Matching a target longitudinal speed of sound within a set of crystals that contain germanium

This search asks which of 10 crystals that contain germanium reaches a longitudinal speed of sound of 8.94 km/s, with a tolerance of 0.10 km/s. The calculations use PBEsol in the unnamed plane-wave code and treat the candidates one by one. The mean nearest-neighbour distance of each candidate is already known from earlier calculations, and the table below lists it.

```json
[
  {"candidate": "Si3Ge3N8", "structure": "Cc", "mean nearest-neighbour distance (Å)": 1.7595},
  {"candidate": "Pt6SiGe2", "structure": "P-62m", "mean nearest-neighbour distance (Å)": 2.4747},
  {"candidate": "CoGe2", "structure": "fluorite", "mean nearest-neighbour distance (Å)": 2.4201},
  {"candidate": "SiGe2Sn3", "structure": "P3m1", "mean nearest-neighbour distance (Å)": 2.6216},
  {"candidate": "Pd6SiGe2", "structure": "P-62m", "mean nearest-neighbour distance (Å)": 2.4868},
  {"candidate": "Ge3Sn3N8", "structure": "Imm2", "mean nearest-neighbour distance (Å)": 1.9962},
  {"candidate": "Ti6SiGe2", "structure": "P-62m", "mean nearest-neighbour distance (Å)": 2.5783},
  {"candidate": "MgCdGe", "structure": "half-Heusler", "mean nearest-neighbour distance (Å)": 2.7659},
  {"candidate": "Ti3TaSi2Ge2", "structure": "Pmmm", "mean nearest-neighbour distance (Å)": 2.5930},
  {"candidate": "Si2Ge3C", "structure": "P3m1", "mean nearest-neighbour distance (Å)": 2.1895}
]
```

For crystals that contain germanium, earlier results suggest that a larger mean nearest-neighbour distance usually goes together with a lower longitudinal speed of sound. This gives us a useful hint about which candidate to try next.

For CoGe2, the first candidate, the result is 5.01 km/s. This is too low, so we next try a crystal with a smaller mean nearest-neighbour distance: Si3Ge3N8, whose mean nearest-neighbour distance is 1.7595 Å. It gives 8.94 km/s. This crystal therefore meets the target of 8.94 km/s within the tolerance, and the search stops after two runs.